Question for this entry: at which pressure does the lattice parameter a of AlIr (CsCl type) come to 2.9732 Å (within 0.0020 Å)? I answer it with PBEsol runs in the unnamed plane-wave code. Runs are possible at 0, 2, 4, 6 and 8 GPa and at no other setting.

Starting at 0 GPa, I get 2.9894 Å. Result is too high. From physics, pressure usually shortens the lattice parameters. Next I ran 2 GPa, and it gave 2.9814 Å.

The last two runs, joined by a straight line, point to about 4.0 GPa. The closest I can take is 4 GPa, which gives 2.9738 Å. Good enough: the result is within tolerance, and I made three runs in total.